## Volume per atom of Ge (P6_3/mmc) as a function of biaxial strain in the (0001) plane

At which biaxial strain in the (0001) plane does the volume per atom of Ge (P6_3/mmc) come to 21.1 Å³, within 0.1 Å³? Calculations with Tersoff in LAMMPS 22 Jul 2025 give the answer. Keep in mind that runs exist for -4.5, -3, -1.5 and 0 % only.

A first calculation at 0 % yields 22.6 Å³. The value so far is too high. Since stretching a crystal usually gives it more volume, the next run moves to -1.5 %, which gives 22.1 Å³. A straight line through the last two runs reaches the target at about -4.5 %. The nearest setting available is -4.5 %, which gives 21.1 Å³. This meets the target within the tolerance. In total the search took three runs.